# Finding the biaxial strain in the (010) plane that gives WSnO5 (Pm) the minimum direct gap we want

This example shows how to search for the biaxial strain in the (010) plane that brings the minimum direct gap of WSnO5 (Pm) to 4.13 eV, within 0.04 eV. Each run is a PBE0@PBE calculation in GPAW. Note for beginners: the structures were not relaxed with the same method. That step was done beforehand with r2SCAN. You cannot pick any setting you like, though. A run can be carried out at 0, +0.75, +1.5 and +2.25 % only.

We begin at 0 %, which gives 3.39 eV. Because the first run was already at an extreme setting and came out too low, only settings in the other direction remain. We therefore move to +1.5 %, which gives 3.94 eV. Fitting a straight line to the last two runs puts the target at about +2.02 %. Running at the nearest available setting, +2.25 %, we obtain 4.12 eV. This lies within the tolerance, so the search is finished after three runs.